This entry records a search for the pressure at which BaSrZrHfO6 (Pmmm) has a volume per atom of 13.461 Å³, to within 0.040 Å³. All runs use PBEsol in the unnamed code. It should be recorded that runs were possible at 0, 2.5, 5, 7.5 and 10 GPa and at no other settings.

The series began at 0 GPa, with a result of 14.227 Å³.

Since the value so far is too high and pressure lowers the volume per atom, the search continued with 5 GPa. This run gave 13.832 Å³.

The last two results, joined by a straight line, indicate roughly 9.7 GPa. At 10 GPa, the closest setting, the result was 13.488 Å³.

The target is thus met within the tolerance, and the search concludes.